Selection of a crystal by density from crystals of the WC type

To identify which of 8 crystals of the WC type reaches a density of 10.64 g/cm³, within 0.40 g/cm³, the candidates are calculated in turn with RPBE in VASP.

The table below gives the mean atomic mass, which is known beforehand for each candidate.

```
candidate  mean atomic mass (u)
CoO                        37.5
WC                         97.9
PbS                       119.6
PtSe                      137.0
TiC                        29.9
TiAl                       37.4
TaN                        97.5
AlSn                       72.8
```

Among crystals of the WC type, a higher density is mostly seen where the mean atomic mass is higher, according to earlier results. This guides the selection.

1. The first candidate is WC, for which a density of 15.24 g/cm³ is obtained.
2. Too high a value is obtained, so the search moves to a lower mean atomic mass. For AlSn, with 72.8 u, the result is 4.66 g/cm³.
3. The last two results, joined by a straight line, suggest a mean atomic mass of about 87.0 u. Among those left, TaN (97.5 u) is closest, and it gives 14.60 g/cm³.

From the results so far and the rule that guided the search, the wanted crystal is expected to have a mean atomic mass between 72.8 u and 97.5 u. No untried candidate falls in this range, so the search is ended here. The closest result was obtained for TaN, with 14.60 g/cm³.